### Screening films with (010) faces that contain oxygen by electron affinity

Among 12 films with (010) faces that contain oxygen, I looked for one with an electron affinity of 4.36 eV, within 0.10 eV. I calculated the electron affinity with PBEsol in VASP 6.6.1, one candidate at a time. Each candidate's band gap is known from earlier calculations and is given in the following table.

| candidate | crystal structure | film | band gap (eV) |
|---|---|---|---|
| V2O5(010) | Pmmn | 17.5 Å | 1.01 |
| Na3BiO4(010) | P2/c | 13.4 Å | 1.02 |
| V2CdO6(010) | C2/m | 7.2 Å | 2.77 |
| GeTe2O6(010) | P2_1/c | 6.9 Å | 2.60 |
| GaPN2O(010) | Cm | 17.6 Å | 2.91 |
| GaBSO2(010) | Ima2 | 9.0 Å | 1.11 |
| KLaC2O6(010) | C2/m | 10.1 Å | 3.52 |
| CaAl2O4(010) | P2_1/m | 5.7 Å | 3.83 |
| ScAl2InO6(010) | P2_1/c | 7.7 Å | 2.36 |
| TiGeO4(010) | Cmmm | 16.1 Å | 1.05 |
| ZrGeO4(010) | P2_1/c | 4.7 Å | 2.88 |
| PbCO3(010) | – | 8 Å, O at the surface | 3.54 |

The choice of candidates follows earlier results for films with (010) faces that contain oxygen: there, those whose band gap is larger mostly have an electron affinity that is smaller.

The search began with ZrGeO4(010), which gave an electron affinity of 4.65 eV. That is too high, so I moved to a crystal with a larger band gap: GaPN2O(010), at 2.91 eV. It gave 4.30 eV. This crystal is the one I was looking for, so the search ends here.